### Screening of crystals that contain potassium for a target entropy at 298 K

Using Quantum ESPRESSO and PBEsol, the entropy at 298 K of 14 crystals that contain potassium is calculated one candidate at a time until a value of 50 J/(K·mol of atoms) within 1 J/(K·mol of atoms) is found.

The mean atomic mass is already known for each candidate and is listed below.

| candidate | mean atomic mass (u) |
|---|---|
| KLaS2 (R-3m) | 61 |
| RbK3Br4 (Pm-3m) | 65 |
| Rb3KF4 (Pm-3m) | 46 |
| K2IBr (P4/mmm) | 71 |
| CsK3Cl4 (Pm-3m) | 49 |
| K4H3Cl (Pm-3m) | 24 |
| KZnF3 (cubic perovskite) | 32 |
| CsK3F4 (Pm-3m) | 41 |
| KNa3Br4 (Pm-3m) | 53 |
| RbKF2 (P4/mmm) | 41 |
| CsK3I4 (Pm-3m) | 95 |
| K8SeS3 (Pm-3m) | 41 |
| CsK3Br4 (Pm-3m) | 71 |
| KMgH3 (cubic perovskite) | 13 |

Earlier results for crystals that contain potassium show that those with a higher mean atomic mass mostly have a higher entropy at 298 K. For crystals that contain potassium, this is used to guide the choice. The search starts with KNa3Br4, which gives 46 J/(K·mol of atoms). As the last value lies below the target, KLaS2, with a higher mean atomic mass of 61 u, follows. It yields 35 J/(K·mol of atoms). The result for KLaS2 moved away from the target, against the rule of thumb, so the mean atomic mass is not all that counts. The search is continued. A higher mean atomic mass is sought because the last value is too low. The candidate CsK3I4 (95 u) is taken and gives 58 J/(K·mol of atoms). As the last value lies above the target, CsK3Br4, with a lower mean atomic mass of 71 u, follows. It yields 52 J/(K·mol of atoms). From a straight line through the two most recent points, a mean atomic mass of about 63 u is expected to meet the target. Among those left, RbK3Br4 (65 u) is nearest, and its result is 50 J/(K·mol of atoms). This result is close enough to 50 J/(K·mol of atoms), and the crystal is taken as the one sought. In total, five runs were made.